The task: find the share of Si replaced by Ge at which Ti3IrSi4 (Pm) has a lattice parameter a of 4.876 Å, to within 0.004 Å. We compute with PET-MAD-S 1.6 in UPET. Runs are possible at 0, 6.25, 12.5 and 25 %, and at no other setting.

We start at 12.5 % and obtain 4.948 Å.
That is too high, and one run does not show which way to go, so we try 25 %. It gives 4.957 Å.
Since the step went the wrong way, we go to 0 % on the other side and get 4.877 Å.
That is close enough to the target 4.876 Å, and the search ends. It takes three runs in total.

Below, the runs appear in the order in which we perform them.

\begin{tabular}{lr}
\hline
share replaced (\%) & a (Å) \\
\hline
12.5 & 4.948 \\
25 & 4.957 \\
0 & 4.877 \\
\hline
\end{tabular}